Matching a wanted Young's modulus within crystals of space group Amm2

This section looks for a Young's modulus of 42.63 GPa, within 10.00 GPa, among 13 crystals of space group Amm2. We compute the Young's modulus of each candidate separately, with PET-OMat-S in UPET. For each candidate, the volume per atom is known from earlier work. The table collects these results.

```
candidate     volume per atom (Å³)
TiCo4Ir2W                     12.7
In12FeOs3                     22.8
Cd3CoS4                       24.0
Pd5PtGe3                      15.6
Co2Pt4Ge3                     14.6
Zr3Ru2WSi3                    16.3
Fe3Pt2Re3                     13.7
NbVTe5                        35.0
VW2N3                          9.8
Zr3Hf2TiC2N4                  11.9
Y4Mg2Ni2CuAg                  21.7
Hf2NiCu                       16.6
Li4P3C2N                      20.8
```

For crystals of space group Amm2, a larger volume per atom mostly goes with a lower Young's modulus. The search uses this trend to pick candidates.

For VW2N3, the first candidate, the Young's modulus is 453.45 GPa. This is too high. So a crystal with a larger volume per atom is next: Cd3CoS4, with a volume per atom of 24.0 Å³. It gives 56.57 GPa. This lies above the target. We therefore try NbVTe5, whose volume per atom is larger, at 35.0 Å³. Its result is 36.83 GPa. This meets the target of 42.63 GPa, so the search ends here.